The band gap of ZrSnSe2S2 (P-4) was calculated with GPAW 26.7.0 at the r2SCAN level for several values of the pressure, until a value of 1.239 eV was reached within 0.010 eV. No runs are possible at settings other than 0, 1.5, 3, 4.5 and 6 GPa.

A first run at 1.5 GPa gave 1.310 eV.

The value was too high. To establish the direction of the change, a further run was carried out at 3 GPa, which gave 1.243 eV.

Agreement within the tolerance was thereby reached after two runs, and the search was ended.